## Which of the crystals that contain tin has the wanted density of states near the Fermi level

Using LDA in PySCF, I went through 10 crystals that contain tin one at a time to find one with a density of states near the Fermi level of 0.20 states/eV per atom, allowing 0.02 states/eV per atom. The geometries came from an earlier relaxation with PBE. For every candidate the mean atomic mass was already available, as listed below.

| candidate | structure | mean atomic mass (u) |
|---|---|---|
| SiSn | R-3m | 73.4 |
| LaGeSn | I-4m2 | 110.1 |
| SnC | P3m1 | 65.4 |
| Ge5Sn | P3m1 | 80.3 |
| SnGeSiC | P3m1 | 57.9 |
| AuSn4 | Ccce | 134.4 |
| SiSn | P3m1 | 73.4 |
| SiSn | CsCl type | 73.4 |
| SnP | I4mm | 74.8 |
| SnSb | P4/mmm | 120.2 |

For crystals that contain tin, a higher mean atomic mass had mostly gone with a higher density of states near the Fermi level in earlier results. I chose candidates with that in mind.

The search began with SnGeSiC, for which I got 0.06 states/eV per atom.

Too low, so I moved to a higher mean atomic mass and tried SnP, whose mean atomic mass is 74.8 u. The result was 0.25 states/eV per atom.

The result was above the target, so the next candidate needed a lower mean atomic mass. I chose SnC (65.4 u), which gave 0.09 states/eV per atom.

The result fell short, so the next pick was SiSn (R-3m), which has a higher mean atomic mass (73.4 u). That gave 0.21 states/eV per atom.

That matched the target of 0.20 states/eV per atom within the tolerance, which made this crystal the answer.